### A target density among crystals that contain antimony

The question: which of 10 crystals that contain antimony has a density of 3.68 g/cm³, within 0.10 g/cm³? The density is calculated with revPBE+D3 in SIESTA 5.4.2, for one candidate at a time. The table below gives the known mean atomic mass of each candidate.

```
candidate      structure  mean atomic mass (u)
Al4Sb2AsP             Cm                  57.2
Al2SbP                Cm                  51.7
Sb2Te3              R-3m                 125.3
GaIn2Sb3           I-4m2                 110.8
BiSbTe2S             R3m                 123.6
Ga4SbP3            P-43m                  61.7
AlSb         zinc blende                  74.4
Bi2Sb2Se3S3          R3m                  99.5
GaIn3Sb4           P-43m                 112.7
Al2SbAs               Cm                  62.7
```

Earlier work on crystals that contain antimony helps here. In those crystals, the density mostly rises as the mean atomic mass rises. So we pick candidates accordingly.

Start with GaIn3Sb4. The calculated density is 5.44 g/cm³.

A lower mean atomic mass should bring the value down. So we try Al2SbAs, at 62.7 u. The result is 3.96 g/cm³.

A straight line through the last two results puts the target at a mean atomic mass of about 53.2 u. Of the candidates left, Al2SbP comes nearest, at 51.7 u, and it gave 3.48 g/cm³.

Drawing a straight line through the last two results suggests a mean atomic mass of about 56.3 u. Next is Al4Sb2AsP, which comes nearest with 57.2 u. It returns 3.73 g/cm³.

That is the crystal we wanted. It took four runs.